**A target volume per atom among crystals of space group P4/mmm**

The question was which of 9 crystals of space group P4/mmm reaches a volume per atom of 13.4 Å³ within 0.6 Å³, and we answered it by calculating one candidate at a time with PET-OMat-S in UPET 0.3.1.

For each candidate the mean atomic mass was known beforehand, as the table shows.

```
candidate	mean atomic mass (u)
Ba2CeWS6	79.1
AuSn3	138.3
NbWCN	75.7
La2ZnPd	112.4
CsLiCuF4	39.9
Al5PtW2	87.2
ZnFe2Co	59.0
Ba2TiMnO6	47.3
MgHgTeSe	107.9
```

For crystals of space group P4/mmm, earlier results show a larger volume per atom mostly where the mean atomic mass is higher, so this trend guides the search. A first calculation for MgHgTeSe yields a volume per atom of 25.7 Å³. Since the result is too high, we chose Ba2TiMnO6, whose mean atomic mass is lower at 47.3 u, and obtained 13.0 Å³. This lies within the tolerance around the target of 13.4 Å³, so this crystal is the one sought, found after two runs.